Which biaxial strain in the (001) plane gives TiNiSi (Pnma) a mean nearest-neighbour distance of 2.365 Å, within 0.002 Å? We address this with PET-OMAD-S calculations in UPET 0.3.1. Calculations are available only at -2, -1, 0, +1 and +2 %.

We begin with 0 %, which gives 2.377 Å.

The result to date is too high. The next step follows from the fact that stretching a crystal usually moves its atoms apart. Setting −1 % gives 2.366 Å.

The search is complete after two runs, as this result lies within the tolerance.